Searching crystals of four elements for a given maximum zone-centre phonon frequency without LO shift

This entry searches 11 crystals of four elements for a maximum zone-centre phonon frequency without LO shift of 349.8 cm⁻¹ within 20.0 cm⁻¹, calculating one candidate at a time by PET-MAD-S 1.6 in UPET 0.3.1. Earlier calculations give the following values of volume per atom for the candidates.

| candidate | volume per atom (Å³) |
|---|---|
| Li2SnPbI6 (P4/mmm) | 48.77 |
| AlGa3Sb2P2 (P3m1) | 24.46 |
| KYPt2Sb2 (Pmm2) | 24.13 |
| ZrV5CN5 (P3m1) | 9.14 |
| AlIn3Sb2As2 (R3m) | 30.06 |
| GeSnTeSe (Pmm2) | 28.86 |
| Zn3Hg5Se4S4 (Cm) | 25.20 |
| Sc2AgGeN4 (P-6m2) | 12.91 |
| AlB3SbP3 (Amm2) | 15.17 |
| KYPt2As2 (Pmm2) | 21.95 |
| Si3GeSn2Sb8 (Pm) | 31.65 |

Among crystals of four elements, a larger volume per atom has mostly gone with a lower maximum zone-centre phonon frequency without LO shift in earlier results. I let this guide which candidate to try.

A first calculation, for AlB3SbP3, gives a maximum zone-centre phonon frequency without LO shift of 693.4 cm⁻¹.

That is too high, so I turn to a crystal with a larger volume per atom: Si3GeSn2Sb8, whose volume per atom is 31.65 Å³. It gives 361.8 cm⁻¹.

This is the crystal I was looking for.